Here the task is to find the strain along [001] under uniaxial stress that brings the volume per atom of Ta2O5 (Cmmm) to 13.872 Å³, with a tolerance of 0.040 Å³. The runs are done with LDA in SIESTA 5.4.2. Keep in mind that the only settings I am able to compute are 0, +1.5, +3 and +4.5 %.

I begin at 0 %, which gives 13.413 Å³. So far the result is too low, and I know that stretching a crystal usually gives it more volume. That points me to +3 %. It gives 13.765 Å³. A straight line through the last two runs reaches the target at about +3.9 %. The nearest setting available is +4.5 %, which gives 13.942 Å³. I cannot reach 13.872 Å³ with the settings available. The neighbours +3 % and +4.5 % bracket it without either being within the tolerance. My best choice is +4.5 %, with 13.942 Å³, and a straight line between the two results suggests about +3.9 %.